## Selecting among crystals that contain tin by transverse speed of sound

The question here is which of 12 crystals that contain tin has a transverse speed of sound of 2.4 km/s, within 0.1 km/s, with the transverse speed of sound calculated for one candidate at a time at the LDA level in the unnamed code. The table below lists the volume per atom of each candidate, taken from earlier calculations.

| candidate | structure | volume per atom (Å³) |
|---|---|---|
| Mn3Ge2Sn | P6/mmm | 14.9 |
| SiSn3C4 | P-43m | 14.0 |
| CaSn2PbO6 | P4/mmm | 12.9 |
| SrCaSn2O6 | P4/mmm | 12.8 |
| Ca2HfSnO6 | C2/m | 12.3 |
| Si7Ge8Sn | F-43m | 21.6 |
| W2MoSn6 | C222 | 18.7 |
| CaCoNiSn2 | I-4m2 | 18.9 |
| GeSn3Se2S6 | C2/m | 22.3 |
| GeSnPb2Se4 | P4/mmm | 25.7 |
| Ge2SnPbSe4 | P4/mmm | 24.1 |
| HfSnPb2O6 | C2/m | 13.2 |

Since earlier results for crystals that contain tin show that those with a larger volume per atom mostly have a lower transverse speed of sound, the volume per atom of each candidate offered a guide to where its transverse speed of sound would lie. Beginning with Mn3Ge2Sn, one obtains a transverse speed of sound of 3.4 km/s. Because the last value is too high, Si7Ge8Sn is chosen next for its larger volume per atom of 21.6 Å³, yielding 3.5 km/s. The result for Si7Ge8Sn has moved away from the target, contrary to the rule of thumb, so the volume per atom is evidently not all that matters. As the result exceeds the target, the search turns to a crystal with a larger volume per atom, namely GeSnPb2Se4 (25.7 Å³), and obtains 2.2 km/s. A straight line through the last two results puts the target at a volume per atom of about 25.1 Å³. Of the remaining candidates, Ge2SnPbSe4 comes nearest with 24.1 Å³, and it gives 2.4 km/s. As this result meets the target within the tolerance, this crystal is the one being looked for, and the search was complete after four runs.